Finding the pressure that gives TiS2 (I-42d) a chosen lattice parameter a

For TiS2 (I-42d), which pressure gives a lattice parameter a of 5.31 Å, to within 0.01 Å? Calculations with PBEsol, run in Quantum ESPRESSO 7.5, will tell us. The set of available settings is limited to 0, 0.5, 1 and 1.5 GPa.

We start at 0 GPa, which gives 5.40 Å. At this stage the value is too high. We know that pressure usually shortens the lattice parameters, so we move to 1 GPa and obtain 5.25 Å. From a straight line through the two most recent points, the target lies near 0.60 GPa. At 0.5 GPa, the nearest available setting, the result is 5.31 Å. That is within the tolerance, so the search finishes after three runs.